The question considered is which pressure brings the lattice parameter a of Mg2GeSnO6 (R3) to 5.10 Å, with a tolerance of 0.01 Å. It is answered by rigid-ion Morse calculations in LAMMPS 22 Jul 2025. Results exist for the settings 0, 2, 4 and 8 GPa only. Intermediate settings were not computed.

The run at 0 GPa, the first of the series, gives 5.13 Å.
As pressure usually shortens the lattice parameters, and the value obtained so far was too high, the search continued with 4 GPa. The result was 5.10 Å.
As the result falls within the tolerance, the search is complete.